# Share of Sc replaced by In at which CuScO2 (R-3m) attains the wanted lattice parameter a

The share of Sc replaced by In at which the lattice parameter a of CuScO2 (R-3m) reaches 5.71 Å within 0.01 Å is sought. It is determined by PBEsol calculations with GPAW 26.7.0. Runs are restricted to 0, 33.3, 66.7 and 100 %, and no other settings can be used.

The calculation at 66.7 % yields 5.67 Å. Too low. A second run at 33.3 % is needed to establish the direction and gives 5.60 Å. A linear estimate from the last two runs puts the target near 86 %. At 100 %, the closest setting available, 5.71 Å is obtained. This is within the tolerance, and the search ends.